Which of the crystals of space group Cmmm has the wanted maximum zone-centre phonon frequency without LO shift

Question: which of 13 crystals of space group Cmmm has a maximum zone-centre phonon frequency without LO shift of 777.5 cm⁻¹, within 20.0 cm⁻¹? We calculate the maximum zone-centre phonon frequency without LO shift with PET-MAD-S 1.6 in UPET, one candidate at a time.

Here is the bulk modulus of each candidate, known from earlier calculations:

```
candidate,bulk modulus (GPa)
NbMo3,164.66
Al5Cu,98.16
SnSiO4,253.44
AlRe2B2,317.68
NbW3,199.44
Ti2Nb2CN3,278.84
TaNbMo4,174.15
HfTa2NbN4,260.45
InSbS2O2,88.51
YSc5N6,183.61
K2YTe2F,35.98
Y2PF3,63.69
Ta2Nb2CN3,285.47
```

For crystals of space group Cmmm, earlier results point one way: a higher bulk modulus mostly comes with a higher maximum zone-centre phonon frequency without LO shift. The choice of candidate follows this. First candidate: Y2PF3. Its maximum zone-centre phonon frequency without LO shift comes out at 506.3 cm⁻¹. The result is below the target, so we move to a higher bulk modulus. NbMo3 has 164.66 GPa and gives 222.8 cm⁻¹. NbMo3 went the wrong way, against the rule of thumb. The bulk modulus does not decide everything. We continue. Since that is too low, we pick a crystal with a higher bulk modulus, namely AlRe2B2 at 317.68 GPa. It gives 776.5 cm⁻¹. This crystal meets the condition, and the search ends here.